To find the pressure that gives SiC (P6_3mc) an electronic permittivity of 7.091 (within 0.004), we ran a series of PBEsol calculations in Quantum ESPRESSO. Keep in mind that the calculations are available at 0, 3, 6 and 9 GPa and at no other settings.

Starting at 0 GPa, we obtain 7.180. Starting from an extreme setting, the first result was too high. Settings on that side are exhausted by definition, so we move inward to 6 GPa. The result there is 7.118.

From a linear estimate through the last two points, the target should be reached at roughly 8.6 GPa. Running at the nearest setting, 9 GPa, gives 7.091. This falls inside the tolerance, so no further runs are needed. In total the search took three runs.